The task is to find the share of Br replaced by I at which LiBr (rock salt) has a mean nearest-neighbour distance of 2.7220 Å. A result within 0.0100 Å counts. We use LDA in Quantum ESPRESSO 7.5. The available settings are 0, 25, 50, 75 and 100 %. No values in between can be computed here.

The first run is at 100 %. It gives 2.9021 Å. We started at the extreme setting. The value was too high. So we can only move in one direction, and 50 % comes next. It gives 2.7804 Å. From a straight line through the last two results, we expect the target near 26 %. The nearest setting on offer is 25 %. There we get 2.7278 Å. This is close enough. At 25 % we get 2.7278 Å, which meets the target. We needed three runs.